This page records a search among 11 crystals that contain carbon for an elastic constant C11 of 415 GPa, with a tolerance of 9 GPa. Each candidate is calculated in turn with PET-MAD-S 1.6 in UPET. From previous calculations, the volume per atom of each candidate is as follows.

\begin{tabular}{lrr}
\hline
candidate & structure & volume per atom (Å³) \\
\hline
MoSiC2 & R3m & 11.51 \\
Hf4CN3 & Pm-3m & 11.85 \\
V4C & Pm-3m & 12.35 \\
TaC & zinc blende & 13.98 \\
RuWC2 & P3m1 & 12.27 \\
ZrVCN & P4/mmm & 11.00 \\
Nb4As3C & P3m1 & 15.98 \\
TaSbC2 & P3m1 & 17.04 \\
Ge4C & I-4m2 & 17.89 \\
HfTiPC & P3m1 & 13.88 \\
La3AlC & Pm-3m & 27.73 \\
\hline
\end{tabular}

Earlier results for crystals that contain carbon show that those with a larger volume per atom mostly have a lower elastic constant C11, which guides the choice. A first calculation, for HfTiPC, yields an elastic constant C11 of 286 GPa. The result is too low. Choosing a smaller volume per atom, we take ZrVCN, whose volume per atom is 11.00 Å³, and get 414 GPa. This is the crystal in question, found after two runs.